Aim: find which of 12 crystals that contain aluminium reaches a band gap of 2.43 eV, give or take 0.10 eV. Method r2SCAN+rVV10, program unnamed, one crystal at a time. For each candidate the mean nearest-neighbour distance is already known from earlier calculations, as follows.

```
candidate	mean nearest-neighbour distance (Å)
ScAlN2 (Pna2_1)	1.9298
Al2GaSbAsP (P1)	2.4282
YAl5N6 (C2/m)	2.0327
Ti3Al2Mo (P-3m1)	2.6856
AlInO3 (P6_3/mmc)	1.9322
AlInCu2O4 (P-3m1)	1.8921
Y2ScAl3N6 (C2/m)	2.1321
YAlO3 (cubic perovskite)	1.9888
Al5Ni (I4/mcm)	2.5132
AlSnTe3 (P-31m)	2.7728
AlGa5N6 (R3)	1.9178
AlN (zinc blende)	1.8900
```

My choice follows earlier results for crystals that contain aluminium, in which a larger mean nearest-neighbour distance mostly came with a smaller band gap.

The first crystal I calculate is Ti3Al2Mo, with a band gap of 0.00 eV.

That is below the target. I move to a smaller mean nearest-neighbour distance and take Y2ScAl3N6 (2.1321 Å), which gives 1.13 eV.

Since the value is too low, I pick AlN, whose mean nearest-neighbour distance is smaller at 1.8900 Å. Result: 3.90 eV.

Linear estimate: a mean nearest-neighbour distance of about 2.0185 Å. Among the remaining crystals YAl5N6 comes closest at 2.0327 Å. It gives 2.40 eV.

It matches 2.43 eV within the tolerance, so this is the crystal I wanted.